## Selecting from crystals of space group P3m1 by their elastic constants C33

Which of 11 crystals of space group P3m1 has an elastic constant C33 of 257 GPa, within 3 GPa? To answer this, EAM calculations are run in LAMMPS 22 Jul 2025 on one candidate after another. Earlier calculations give the volume per atom for each candidate, as shown in the following table.

<table>
<tr><th>candidate</th><th>volume per atom (Å³)</th></tr>
<tr><td>FeCo4Ni</td><td>11.16</td></tr>
<tr><td>FeNiPt</td><td>12.13</td></tr>
<tr><td>Fe2Co5Pt3</td><td>12.54</td></tr>
<tr><td>CoCuAu</td><td>13.60</td></tr>
<tr><td>Fe2Co5Ni3</td><td>11.12</td></tr>
<tr><td>Co2Ni3Pd</td><td>11.80</td></tr>
<tr><td>Fe2Co5Pd3</td><td>12.50</td></tr>
<tr><td>Co7Cu3</td><td>11.33</td></tr>
<tr><td>Al2Cu3Ag</td><td>14.54</td></tr>
<tr><td>CoNiPd2</td><td>13.17</td></tr>
<tr><td>Co5Ag6Au</td><td>14.72</td></tr>
</table>

For crystals of space group P3m1, it is known from earlier results that the volume per atom and the elastic constant C33 mostly move in opposite directions: those with a larger volume per atom tend to have a lower elastic constant C33. This served as a guide in choosing.

The first calculation is made for FeCo4Ni and gives 318 GPa. The value exceeds the target, and the search therefore moves to a larger volume per atom. For Fe2Co5Pt3, with a volume per atom of 12.54 Å³, the result is 302 GPa. As this is above the target, the next candidate is CoCuAu, whose volume per atom of 13.60 Å³ is larger. Its calculation yields 223 GPa. A straight line through the last two results puts the target at a volume per atom of about 13.14 Å³. Of the remaining candidates, CoNiPd2 comes nearest, with 13.17 Å³, and it gives 253 GPa. After four runs, the search stops here. The volume per atom of the wanted crystal should lie between 12.54 Å³ and 13.17 Å³, as follows from the results gathered so far and from the rule used to guide the search. No untried candidate has a volume per atom in this range, and the nearest value found was 253 GPa for CoNiPd2.